A target Fermi velocity among crystals with the bcc structure

I look for a Fermi velocity of 3.416 ×10⁵ m/s, within 0.400 ×10⁵ m/s, among 10 crystals with the bcc structure. The calculations are done with PBE in the unnamed code, one crystal at a time.

Here is the volume per atom of each candidate, as found in earlier calculations.

```json
[
  {"candidate": "Ni", "volume per atom (Å³)": 10.99},
  {"candidate": "Cu", "volume per atom (Å³)": 12.00},
  {"candidate": "Ti", "volume per atom (Å³)": 17.26},
  {"candidate": "Ag", "volume per atom (Å³)": 18.02},
  {"candidate": "Au", "volume per atom (Å³)": 17.99},
  {"candidate": "Bi", "volume per atom (Å³)": 31.54},
  {"candidate": "Sb", "volume per atom (Å³)": 27.16},
  {"candidate": "Cr", "volume per atom (Å³)": 11.55},
  {"candidate": "Ir", "volume per atom (Å³)": 15.08},
  {"candidate": "Ru", "volume per atom (Å³)": 14.23}
]
```

For crystals with the bcc structure, I know from earlier results that the Fermi velocity mostly rises with the volume per atom. Where I need a higher Fermi velocity, I pick a candidate whose volume per atom is larger. The first candidate is Ir. It gives 3.935 ×10⁵ m/s. Since the value lies above the target, I choose a crystal with a smaller volume per atom. This is Ru (14.23 Å³), which gives 3.617 ×10⁵ m/s. This is close enough to the target of 3.416 ×10⁵ m/s, so I stop here with this crystal after two runs.